Which of 11 crystals of two elements has a longitudinal speed of sound of 6.892 km/s, within 0.200 km/s? The longitudinal speed of sound is calculated for one candidate at a time with LDA in GPAW 26.7.0. The search is guided by the mean atomic mass, which is known for each candidate and listed here.

| candidate | structure | mean atomic mass (u) |
|---|---|---|
| CdTe | zinc blende | 120.00 |
| InPt3 | Cu3Au type | 175.01 |
| CoBi | NiAs type | 133.96 |
| Cd3Ni | Cu3Au type | 98.98 |
| CaIn | CsCl type | 77.45 |
| SnC7 | P-43m | 25.35 |
| AlAs | zinc blende | 50.95 |
| AlCo | CsCl type | 42.96 |
| SnPb | P4/mmm | 162.95 |
| MgTe | wurtzite | 75.95 |
| Li2Y | cubic Laves | 34.26 |

In earlier results for crystals of two elements, the longitudinal speed of sound mostly falls as the mean atomic mass rises, so that a higher mean atomic mass goes with a lower longitudinal speed of sound. The candidates are chosen accordingly. For the first candidate, MgTe, the calculation gives 3.714 km/s. To bring the value up, the next candidate should have a lower mean atomic mass. The choice is SnC7, at 25.35 u, which gives 10.455 km/s. The last two results, joined by a straight line, meet the target at a mean atomic mass of about 52.09 u. Of the remaining crystals, AlAs (50.95 u) is closest. It gives 5.880 km/s. By a straight line through the two latest results, the target lies near a mean atomic mass of 45.29 u. So next is AlCo, at 42.96 u: 7.578 km/s. At this point the workflow stops. The rule used to choose candidates, together with the results gathered, places the wanted mean atomic mass between 42.96 u and 50.95 u. None of the candidates not yet computed has a value in that interval, so no further run is started. The nearest result was that of AlCo, 7.578 km/s.